Using G0W0@PBEsol in VASP 6.6.1, we search for the biaxial strain in the (001) plane at which Li2Se (antifluorite) has a minimum direct gap of 4.98 eV, to within 0.01 eV. Structural relaxation had been carried out with PBEsol before the present calculations. Calculations are available only at 0, +0.5, +1 and +1.5 %.

The calculation at 0 %, the starting point, gives 5.03 eV. The first run sat at the edge of the available settings and exceeded the target. The search therefore moved inward to +1 %, where the result was 4.93 eV. Drawing a straight line through the last two results gives about +0.50 % for the target. At +0.5 %, the nearest setting available, the result is 4.98 eV. The result meets the target of 4.98 eV within the tolerance, ending the search after three runs.